At what share of Se replaced by S does the mean nearest-neighbour distance of Se (Pm-3m) come to 2.752 Å, within a tolerance of 0.010 Å? Calculations with r2SCAN+D4 in VASP are used to find out. Calculations for this entry are available only at 0, 25, 75 and 100 %.

The first run, at 100 %, gives 2.559 Å. The opening run sat at the end of the available range and fell short of the target. Only one direction is left to try, so 25 % follows, with a result of 2.746 Å. The result lies within the allowed deviation from the target, so the search ends after two runs.